# Which of the crystals that contain phosphorus has the wanted effective electron mass

Of 12 crystals that contain phosphorus, one is sought whose effective electron mass is 1.226 mₑ, within 0.050 mₑ. Runs use PBE in CP2K 2026.2, one candidate after another. Before these calculations, each structure was relaxed using PBEsol. The minimum direct gap of every candidate is already known from earlier calculations. The values are these.

```
candidate           minimum direct gap (eV)
Ga3InP4 (R3m)                           1.1
Al2GaInP4 (P3m1)                        1.2
Al2In5As6P (Imm2)                       0.3
ZrP2S6 (Fdd2)                           2.1
BaPS3 (P2_1/c)                          3.1
Ga3InTl2P6 (P-4m2)                      0.4
CsTlP2S6 (Imm2)                         1.6
Al3P2N (Imm2)                           0.3
AlGaSbP (Pm)                            0.5
GePN3 (Amm2)                            1.1
Al4InP5 (R3m)                           2.0
TaNb2PO10 (P4mm)                        0.4
```

Earlier results for crystals that contain phosphorus show that those with a larger minimum direct gap mostly have a larger effective electron mass. This guides the choice here, though the rule is drawn from crystals that contain phosphorus only.

First candidate: Ga3InTl2P6. It gives 0.038 mₑ. Since the value is too low, Al4InP5 is chosen for its larger minimum direct gap of 2.0 eV. Its result is 0.341 mₑ. The result falls short. Choosing a larger minimum direct gap leads to BaPS3 (3.1 eV), which gives 1.201 mₑ. The crystal matches the target of 1.226 mₑ, so no further crystals need checking.